Screening crystals of space group P-3m1 for a target mean nearest-neighbour distance

This section searches 10 crystals of space group P-3m1 for one with a mean nearest-neighbour distance of 2.143 Å, within 0.020 Å, calculating one candidate at a time with r2SCAN in VASP.

The mean atomic mass, already known, is listed for each candidate below.

```
candidate	mean atomic mass (u)
TaV	116
Mg4ZnSnO6	31
YInN2	58
HgPd2Te3	133
HfTiN2	64
ZrSiO4	31
CaBe2As2	42
Ta2CN	97
Mg3Bi2	98
Rb2PdC2	60
```

Guiding the choice is a trend seen in earlier results for crystals of space group P-3m1: a higher mean atomic mass mostly goes with a larger mean nearest-neighbour distance.

The search begins with YInN2, which gives 2.385 Å. The next candidate, Mg4ZnSnO6, has a lower mean atomic mass (31 u), as the last result was too high. It gives 2.143 Å. Since the result falls within the tolerance of the target, this crystal is the answer and the search ends.